Search over biaxial strain in the (0001) plane for a target minimum direct gap of RbKAl2Ge2O8 (P3)

Calculations with PBEsol in VASP 6.6.1 are used to find the biaxial strain in the (0001) plane at which the minimum direct gap of RbKAl2Ge2O8 (P3) comes to 3.62 eV, within 0.01 eV. Only the settings 0, +1, +2 and +3 % are available for the runs.

A first run was made at 0 %, giving 3.76 eV.

The first run used an extreme setting and gave too high a value. The search can therefore proceed in one direction only, and +2 % is selected next. The result is 3.62 eV.

This agrees with the target of 3.62 eV within the tolerance. The search is therefore completed, after two runs.